Among 14 crystals of space group Pnma, we look for a band gap of 2.9 eV within 0.2 eV, computing each candidate with PBEsol in GPAW. We take the crystal structures as relaxed with r2SCAN and do not relax them again.

For each candidate we already know the mean atomic mass, given below:

```json
[
  {"candidate": "PtSi", "mean atomic mass (u)": 111.6},
  {"candidate": "PbZrO3", "mean atomic mass (u)": 69.3},
  {"candidate": "BiAsSe", "mean atomic mass (u)": 121.0},
  {"candidate": "CsPbBr3", "mean atomic mass (u)": 116.0},
  {"candidate": "YGaO3", "mean atomic mass (u)": 41.3},
  {"candidate": "KPbBr3", "mean atomic mass (u)": 97.2},
  {"candidate": "BaZrS3", "mean atomic mass (u)": 64.9},
  {"candidate": "BiBrO", "mean atomic mass (u)": 101.6},
  {"candidate": "CsCSN", "mean atomic mass (u)": 47.7},
  {"candidate": "Al2SiO5", "mean atomic mass (u)": 20.3},
  {"candidate": "PbHBrO", "mean atomic mass (u)": 76.0},
  {"candidate": "TlSbS3", "mean atomic mass (u)": 84.5},
  {"candidate": "BaZrSe3", "mean atomic mass (u)": 93.1},
  {"candidate": "GaIr", "mean atomic mass (u)": 131.0}
]
```

Among crystals of space group Pnma, a higher mean atomic mass has mostly gone together with a smaller band gap in earlier results, and the search makes use of this.

We begin with GaIr and find 0.0 eV.

To raise the result, we pick PbHBrO, whose mean atomic mass is lower at 76.0 u. The calculation gives 3.0 eV.

That is within the tolerance, so the search has found its crystal.